At which biaxial strain in the (001) plane does the c-axis Drude plasma energy of TaC (rock salt) reach 8.373 eV, within 0.008 eV? We answer this with calculations using PBEsol in VASP 6.6.1. The calculations can be done only at -1.6, -0.8, +0.8 and +1.6 %.

At +1.6 %, the first run gives 8.207 eV. The first run used the setting at one end of the range, and its result was too low. Only settings on one side of it are left. The next run uses +0.8 %. It gives 8.223 eV. The last change helped, but not enough. We go on to -1.6 %, which gives 8.372 eV. The tolerance is met. The search took three runs in total.

Every run from this section appears in the following table. The rows follow the order of the runs.

```
strain (%)  c-axis Drude plasma energy (eV)
1.6                                   8.207
0.8                                   8.223
-1.6                                  8.372
```